Target shear modulus for Co3Ni5 (P2/m) and the share of Ni replaced by Cu that gets there

We want the share of Ni replaced by Cu that brings the shear modulus of Co3Ni5 (P2/m) to 74.5 GPa, give or take 0.8 GPa. Calculations with EAM, run in LAMMPS, are used to find it. Worth bearing in mind that runs are limited to 0, 20, 60, 80 and 100 %.

A first calculation at 80 % comes out at 64.7 GPa. That is too low, and one run does not show which way to go, so a second run is made at 60 %. It gives 69.0 GPa.

On a straight line through the last two results, the target would lie at about 34 %. The nearest setting to hand is 20 %. It gives 75.0 GPa. That is within the tolerance of the target, so the search stops here after three runs.